Calculations with PBE+D3 in CP2K 2026.2 are used to identify which of 11 crystals of space group P3m1 that contain selenium has a minimum direct gap of 0.7 eV, within 0.1 eV. The candidates are treated one at a time. The table below gives, for each candidate, the volume per atom from earlier calculations.

| candidate | volume per atom (Å³) |
|---|---|
| Zn2CdSe3 | 24.7 |
| Zn3SeS2 | 20.7 |
| Sn4SeS7 | 23.8 |
| SnSeS | 25.1 |
| Zn3HgSe4 | 24.4 |
| Ga2TeSe | 28.3 |
| Cd3Te2Se | 33.1 |
| ZnCdSe2 | 25.8 |
| Ga4TeSe3 | 26.8 |
| Sn3SeS5 | 23.9 |
| GaInSe2 | 27.7 |

For crystals of space group P3m1 that contain selenium, earlier results indicate that the minimum direct gap is mostly smaller where the volume per atom is larger. The choice of the next candidate follows this. A first calculation for Ga4TeSe3 yields 0.5 eV. This is too low, so a crystal with a smaller volume per atom is taken next: SnSeS, whose volume per atom is 25.1 Å³. It gives 0.9 eV. A straight line through the last two results puts the target at a volume per atom of about 26.0 Å³. ZnCdSe2 comes nearest among those left, at 25.8 Å³. It gives 0.7 eV. This identifies the crystal sought, after three runs.